This page records a search for the strain along [0001] under uniaxial stress at which the mean nearest-neighbour distance of TaN (WC type) comes to 2.2316 Å, with a tolerance of 0.0010 Å. All runs use PBEsol in CP2K 2026.2. The set of possible runs is fixed: 0, +1.2, +2.4 and +3.6 %.

At 0 %, the first value obtained is 2.2134 Å. So far the result is too low, and we know that stretching a crystal usually moves its atoms apart. That points to +2.4 % as the next setting. It gives 2.2311 Å. The result lies within the tolerance, which ends the search after two runs.